# Finding the wanted mean nearest-neighbour distance among crystals of space group R-3m that contain nitrogen

Among 9 crystals of space group R-3m that contain nitrogen, I look for one with a mean nearest-neighbour distance of 2.12 Å, within 0.01 Å, calculating one candidate at a time with PET-OMAD-S in UPET 0.3.1.

Each candidate's mean atomic mass, already known beforehand, is in the table below.

```
candidate,mean atomic mass (u)
Hf2Ti2VN5,57
Hf4C3N,96
GaInN2,53
ScAl2BiN4,45
ZrTi6N7,34
Hf5CN4,96
Zr4C3N,52
ZrRuN2,55
ScAl2InN4,34
```

Earlier results for crystals of space group R-3m that contain nitrogen show that those with a higher mean atomic mass mostly have a larger mean nearest-neighbour distance, and I use that to guide the choice.

I start with ScAl2BiN4, which gives 2.16 Å. The value is too high. Next is ZrTi6N7, with a lower mean atomic mass of 34 u, and it gives 2.12 Å. It falls within the tolerance, so this crystal is the one, found after two runs.